# Matching a given defect formation energy among point defects in crystals that contain tungsten

This section searches 10 point defects in crystals that contain tungsten for one whose defect formation energy is 0.6 eV, within 0.1 eV. Each candidate is calculated separately with PET-OMat-S+D3(BJ) in UPET. The maximum shift of a host atom of each candidate, known from earlier calculations, is listed in the following table.

| candidate | crystal structure | defect | max. shift of a host atom (Å) |
|---|---|---|---|
| WSeS | P-3m1 | Se-on-S antisite, cell of 24 atoms | 0.0 |
| W3MoSe4S4 | Pmm2 | Se-on-S antisite (site 1 of 2), cell of 24 atoms | 0.0 |
| WMo3S8 | Pmm2 | S vacancy (site 4 of 4), cell of 23 atoms | 0.0 |
| W5Se4S6 | Cm | S vacancy (site 5 of 6), cell of 29 atoms | 0.1 |
| W3MoSeS7 | P3m1 | S vacancy (site 7 of 7), cell of 47 atoms | 0.1 |
| WMoS4 | P-6m2 | S interstitial, −3% biaxial strain in the (0001) plane, cell of 25 atoms | 1.0 |
| WMoSe3S | P3m1 | W-on-Mo antisite, cell of 24 atoms | 0.0 |
| WMo3Se3S5 | P3m1 | S-on-Se antisite (site 2 of 3), cell of 36 atoms | 0.0 |
| W2MoTeS5 | Cm | S vacancy (site 1 of 5), cell of 26 atoms | 0.1 |
| W2MoSe2S4 | Cm | Se vacancy (next to 1 Mo and 2 W), cell of 26 atoms | 0.1 |

Among point defects in crystals that contain tungsten, earlier calculations indicate that those with a larger maximum shift of a host atom generally also have a higher defect formation energy, and the selection was made on this basis. The first candidate is the S interstitial in WMoS4, with a calculated defect formation energy of 2.7 eV. The result lies above the target, so the S vacancy in W3MoSeS7, whose maximum shift of a host atom is smaller at 0.1 Å, is calculated next. It yields 3.5 eV. For the S vacancy in W3MoSeS7, the value departs from the target against the expected trend. This shows that other factors besides the maximum shift of a host atom play a part. The search continues. Since the result is too high, the Se-on-S antisite in W3MoSe4S4 is chosen next for its smaller maximum shift of a host atom of 0.0 Å. Its calculated value is 0.5 eV. This crystal is therefore the one sought.